Share of S replaced by Te required for a specified lattice parameter c in Ga2S3 (Cc)

This memo records a search for the share of S replaced by Te at which Ga2S3 (Cc) has a lattice parameter c of 7.8947 Å, within 0.0500 Å, using PBE in the unnamed code. The set of permitted settings is 0, 33.3, 66.7, 83.3 and 100 %. Runs outside this set are not possible.

Starting at 66.7 %, the calculation gives 7.4563 Å. The value is too low, and the direction of change is not yet known. A second run at 33.3 % gives 7.3004 Å. Wrong direction. Next: 83.3 %, on the opposite side. Result: 7.8659 Å. The target of 7.8947 Å is met within tolerance, and the search stops here.